Which of 13 crystals that contain titanium has a density of 3.37 g/cm³, within 0.20 g/cm³? We calculate the density one candidate at a time with PBEsol in Quantum ESPRESSO 7.5.

For all candidates, the mean atomic mass is known in advance:

| candidate | structure | mean atomic mass (u) |
|---|---|---|
| TiCoCu2Se4 | I-42m | 69 |
| Ba2ZrTiO6 | P4mm | 51 |
| ZrTi2Pb3O9 | Cmmm | 64 |
| TiSi3C4 | P-43m | 23 |
| TiTaRu2 | Heusler | 108 |
| TiNbO4 | P-4m2 | 34 |
| Ti3InC | Pm-3m | 54 |
| SrTiGaIr | F-43m | 99 |
| Ti3AlO6 | R3 | 27 |
| HfTi3C4 | P4/mmm | 46 |
| Ti3Ru4 | I4/mmm | 78 |
| Ti3Pb | P6_3/mmc | 88 |
| Ti2TaVSi8 | C222 | 46 |

In crystals that contain titanium, a higher density mostly goes with a higher mean atomic mass, according to earlier results. This guides the search.

1. We start with TiCoCu2Se4, which gives 5.52 g/cm³.
2. The value is above the target. We move to a lower mean atomic mass and try HfTi3C4 (46 u), which gives 7.27 g/cm³.
3. For HfTi3C4, the value moved away from the target. The mean atomic mass does not explain everything, so we keep searching. Since the result is too high, the next candidate has a lower mean atomic mass: TiSi3C4, at 23 u, giving 3.41 g/cm³.

This is the crystal we wanted. We stop here.